Which of 10 crystals of space group R3c reaches a transverse speed of sound of 4.8 km/s, within 0.1 km/s? To answer this, the transverse speed of sound is computed with SevenNet-l3i5 in SevenNet for one candidate at a time. Each candidate's mean atomic mass is already known and serves as a guide. The values are listed below.

| candidate | mean atomic mass (u) |
|---|---|
| Au3AsSe3 | 129 |
| ScInO3 | 42 |
| ZnSiO3 | 28 |
| AlInO3 | 38 |
| ZrZnO3 | 41 |
| HfNiO3 | 57 |
| HfMnO3 | 56 |
| YTiO3 | 37 |
| NiSnO3 | 45 |
| CoNiO3 | 33 |

The choice is guided by earlier results for crystals of space group R3c, where the transverse speed of sound is mostly lower when the mean atomic mass is higher.

1. The first candidate is HfNiO3, whose transverse speed of sound comes out as 2.9 km/s.
2. This is too low, so the next candidate should have a lower mean atomic mass. The choice is ZnSiO3, whose mean atomic mass is 28 u, and it gives 4.8 km/s.

This crystal is therefore the one the search was looking for, and the search ends after two runs.